### Finding the strain along [001] under uniaxial stress that gives Bi2SeO2 (I4/mmm) a target volume per atom

The volume per atom of Bi2SeO2 (I4/mmm) depends on the strain along [001] under uniaxial stress, and the task is to find the setting at which it equals 19.036 Å³ within 0.020 Å³. All calculations use PBE in Quantum ESPRESSO 7.5. The calculations are possible at the settings -1.5, -0.75, 0, +0.75 and +1.5 % and at no others.

As a starting point, a run at -1.5 % yields 18.904 Å³.

Stretching a crystal usually gives it more volume, as is known from physics. With the current value too low, this fixes the side on which the next setting lies, and -0.75 % was therefore run. Its result was 18.994 Å³.

Since the target has not yet been reached but the direction is correct, the next calculation goes further, to 0 %, and gives 19.084 Å³.

The closest result is that of -0.75 %, with 18.994 Å³. It belongs to one of the two neighbouring settings -0.75 % and 0 %, whose results enclose the target of 19.036 Å³ without either falling within the tolerance. A straight line between them reaches the target at about -0.40 %.